The question is which of 14 crystals of three elements has a mean nearest-neighbour distance of 2.122 Å, to within 0.009 Å. To answer it, we calculate the mean nearest-neighbour distance candidate by candidate, using PBE+U in GPAW 26.7.0.

The table below lists the mean atomic mass of each candidate, which we already know.

| candidate | structure | mean atomic mass (u) |
|---|---|---|
| CuWO3 | cubic perovskite | 59.1 |
| AlAgO2 | R-3m | 41.7 |
| GaCuSe2 | P6_3/mmc | 72.8 |
| CrMoO6 | P4mm | 30.5 |
| NaWO3 | cubic perovskite | 51.0 |
| CdCoF4 | Cmmm | 41.2 |
| LiWO3 | cubic perovskite | 47.8 |
| ZnCdF4 | Cmmm | 42.3 |
| TaNbO5 | Pm | 50.6 |
| AlCuO2 | R-3m | 30.6 |
| GaCuO2 | P6_3/mmc | 41.3 |
| MnPbO4 | Cmmm | 54.4 |
| TaSbO5 | Pm | 54.7 |
| NaCuO | P4/mmm | 34.2 |

Here is a helpful pattern from earlier results: among crystals of three elements, the mean atomic mass and the mean nearest-neighbour distance mostly rise together. So we let the mean atomic mass guide our choice.

1. The first candidate is AlAgO2, which gives 1.990 Å.
2. To bring the value up, we go to a crystal with a higher mean atomic mass: NaWO3, at 51.0 u. This gives 2.117 Å.

So this is the crystal we were looking for, and the search stops here after two runs.